**Selection by formation energy from crystals that contain silicon**

The task in this entry is to find, among 10 crystals that contain silicon, one whose formation energy is 0.3115 eV/atom within 0.0600 eV/atom. Each candidate is calculated separately with SevenNet-l3i5 in SevenNet 0.13.0. Earlier calculations give the following values of mean nearest-neighbour distance for the candidates.

| candidate | structure | mean nearest-neighbour distance (Å) |
|---|---|---|
| V2Mn2SiGe | P4mm | 2.410 |
| MgZn2Al2Si3N8 | Pm | 1.820 |
| Ni2ReSi | Heusler | 2.517 |
| Ni4Si3Ge | R3 | 2.361 |
| SiGeN2O | Cm | 1.718 |
| Zr3SiC4 | P-43m | 2.066 |
| Fe3Rh3SiGe2 | P-6 | 2.464 |
| SiGePb2O8 | Pmmm | 1.910 |
| TiSiO4 | P-3m1 | 1.699 |
| Ga6Si2B | P-62m | 2.577 |

The choice is guided by a trend seen earlier for crystals that contain silicon. Where the mean nearest-neighbour distance is larger, the formation energy is mostly higher as well. Beginning with SiGeN2O, I get −1.1088 eV/atom. The value falls short of the target. Next comes V2Mn2SiGe, with a larger mean nearest-neighbour distance of 2.410 Å, and it gives −0.3052 eV/atom. That is too low, so I turn to a crystal with a larger mean nearest-neighbour distance: Ga6Si2B, whose mean nearest-neighbour distance is 2.577 Å. It gives 0.2796 eV/atom. With this result the crystal matches the target, and I stop.